The aim of this series of runs is to find the strain along [001] under uniaxial stress at which the volume per atom of ZrSnPb2O6 (P4mm) reaches 13.858 Å³, within 0.020 Å³. Each run is a PBEsol calculation in VASP. Runs can be carried out at -3.6, -2.4, -1.2 and 0 % and at no other settings.

At -1.2 %, the starting point, the calculation yields 13.983 Å³. The value so far was too high, and since stretching a crystal usually gives it more volume, the search moved to -2.4 %, which gave 13.901 Å³.

The previous step was in the right direction but too small. A run further on, at -3.6 %, returns 13.817 Å³. No setting met the tolerance. -3.6 % and -2.4 % are neighbouring settings whose results lie on either side of the target of 13.858 Å³, but neither comes close enough. The closer of the two is -3.6 %, with 13.817 Å³, and a straight line between the two results reaches the target at about -3.0 %.